The question here is which of 17 crystals that contain tantalum has a mean nearest-neighbour distance of 2.791 Å, to within 0.030 Å. We calculate the mean nearest-neighbour distance for one candidate at a time with PET-OMat-S in UPET. We already have the mean atomic mass for all the candidates. It is given in the table below.

```
candidate      structure  mean atomic mass (u)
TaNbW2             F-43m                160.38
TaNbV2O8            Immm                 41.98
TaCoSb      half-Heusler                120.55
TaRuCN              P3m1                 77.01
TaW2C3              Amm2                 97.44
HfTa2NbC4           Cmmm                 85.17
Ta3RuO8             Cmmm                 64.33
TaNb4N5             R-3m                 62.26
TaMnGe4             C2/m                 87.73
TaVIr2            P4/mmm                154.08
TaAgS3              Cmcm                 77.00
Hf2TiTaSi4          Pmmm                 87.27
Ta2CoCuSn2          P3m1                120.30
TaW3               Fm-3m                183.12
TiTa4NbC6           P3m1                 78.05
BaTaIr6Si4        P6/mmm                132.00
TiTaC2            P4/mmm                 63.21
```

The choice is guided by earlier results for crystals that contain tantalum, in which candidates with a higher mean atomic mass mostly have a larger mean nearest-neighbour distance.

We start with Ta3RuO8, which gives 2.017 Å. Since the value is too low, a crystal with a higher mean atomic mass comes next. That is TaW3, at 183.12 u, and it yields 2.782 Å. This crystal is the one sought, which ends the search after two runs.